I looked for one of 9 crystals that contain zirconium with a net spin moment per atom of 0.161 μB within 0.020 μB, calculating the candidates one by one with PBEsol in VASP 6.6.1.

From earlier calculations, the volume per atom of each candidate is as follows:

| candidate | volume per atom (Å³) |
|---|---|
| BaSrZrVO6 (F-43m) | 12.87 |
| ZrHf2MoO8 (P-42m) | 10.65 |
| ZrMn2 (P6_3/mmc) | 13.79 |
| ZrMnGa2 (Cmmm) | 15.78 |
| Zr2CoNiO6 (R3) | 11.21 |
| Zr2FeBiTe2 (P-4m2) | 22.17 |
| ZrTi2CrC4 (C2/m) | 10.22 |
| Ba2ZrRuO6 (Fm-3m) | 13.58 |
| ZrFe2Sn2 (I4/mmm) | 18.14 |

Earlier results for crystals that contain zirconium show that those with a larger volume per atom mostly have a larger net spin moment per atom, and I used that to guide the choice.

1. The first candidate was Zr2FeBiTe2, with a net spin moment per atom of 0.346 μB.
2. Being above the target, this pointed towards a smaller volume per atom, so I took ZrFe2Sn2 next, with a volume per atom of 18.14 Å³, and got 1.014 μB.
3. The result for ZrFe2Sn2 moved away from the target, against the rule of thumb, so the volume per atom is clearly not all that counts. Since the result is above the target, I picked ZrTi2CrC4, whose volume per atom is smaller, at 10.22 Å³. It came out at 0.149 μB.

So this is the crystal in question, and the search ended after three runs.